To find the biaxial strain in the (0001) plane for which the mean nearest-neighbour distance of SnSe2 (CdI2 type) equals 2.7572 Å within 0.0020 Å, we run a series of PBE+D3(BJ) calculations in VASP 6.6.1. The choice is restricted to the settings -1.2, 0, +1.2 and +2.4 %, since runs are possible at these values only.

The search begins at 0 %, with a result of 2.7314 Å.

It is well established that stretching a crystal usually moves its atoms apart. With the current value too low, the sensible next choice is +2.4 %, and it yields 2.7572 Å. This is close enough to the target of 2.7572 Å, within the tolerance, and the search ends after two runs.